The thickness of a film with (001) faces at which the ionisation energy of Hg (bcc) attains 5.329 eV, within 0.020 eV, was located by means of PBE calculations in ABINIT. Runs are available at 3.8, 5.7, 7.6 and 9.4 Å and at no other settings.

We began at 3.8 Å, which yielded 5.501 eV.
An extreme setting was used for the first run, and its value exceeded the target. The remaining candidates therefore all lay to one side of it. Moving to 5.7 Å gave 5.481 eV.
As the shift was in the right sense but too small, the search continued to 7.6 Å, where the value was 5.338 eV.
With this value inside the tolerance, the search was concluded.